Ba2PdO3 (Immm): the biaxial strain in the (001) plane at which a target volume per atom is reached

It is to be determined at which biaxial strain in the (001) plane a volume per atom of 18.23 Å³ ± 0.06 Å³ is obtained for Ba2PdO3 (Immm). r2SCAN calculations are run in VASP 6.6.1 for this. Runs can be performed at the following settings only: -1.5, 0, +1.5 and +3 %.

First, 0 % is tried. This gives 17.50 Å³. It is known that stretching a crystal usually gives it more volume. With the current value too low, the search was therefore moved to +3 %, which gave 18.26 Å³. The target of 18.23 Å³ is reached within the tolerance. No further settings were tried.